Candidates: 9 crystals that contain arsenic. Target effective hole mass: 0.928 mₑ, within 0.070 mₑ. Method: PBEsol in Quantum ESPRESSO 7.5, one candidate at a time.

Known values of the band gap, from earlier calculations, are as follows:

| candidate | structure | band gap (eV) |
|---|---|---|
| Au6AsPS6 | R3 | 1.3 |
| Al2Ga2B3As7 | I-4m2 | 0.6 |
| Al3Ga3As4P2 | P3m1 | 1.0 |
| Ga3AsP2 | Imm2 | 1.3 |
| K4CdAs2 | R-3m | 0.7 |
| YAsO3 | R3m | 4.2 |
| AlGa3Sb2As2 | P-4m2 | 0.3 |
| ZnSiAs2 | I-42d | 1.0 |
| AsP2N5 | Cm | 2.4 |

Among crystals that contain arsenic, a larger band gap mostly goes with a larger effective hole mass. Earlier results show this. The choice of candidate follows it.

The opening candidate, AlGa3Sb2As2, yields 0.061 mₑ.

This undershoots. The search turns to Au6AsPS6, whose band gap is larger at 1.3 eV. The result is 0.899 mₑ.

This is the crystal sought. The search ends after two runs.